Which of 10 crystals that contain aluminium has a band gap of 1.86 eV, within 0.08 eV? The band gap is calculated with MS2 in GPAW 26.7.0, one candidate at a time. The geometries had been relaxed with PBEsol before the present calculations.

The following table gives the mean atomic mass of each candidate, known before the search.

```
candidate           mean atomic mass (u)
Al2GaAu3Te6 (Cm)                   123.3
Al3GaInAs2P3 (Pm)                   50.8
Al2GaP3 (P3m1)                      36.1
Al3As2P (P3m1)                      43.6
Al2Cu2SeS3 (C2)                     44.5
AlCuAg (P3m1)                       66.1
AlGaNi2 (Heusler)                   53.5
TiAl2Ru3 (P-3m1)                    67.5
Al3Co (Cu3Au type)                  35.0
YAlN2 (P3m1)                        36.0
```

For crystals that contain aluminium, earlier results link a higher mean atomic mass to a smaller band gap in most cases. Candidates are chosen with this in mind.

Run 1: YAlN2, with a band gap of 1.97 eV.

The result exceeds the target. Next comes Al2GaP3, whose mean atomic mass is higher at 36.1 u. Result: 1.91 eV.

The search ends with this crystal.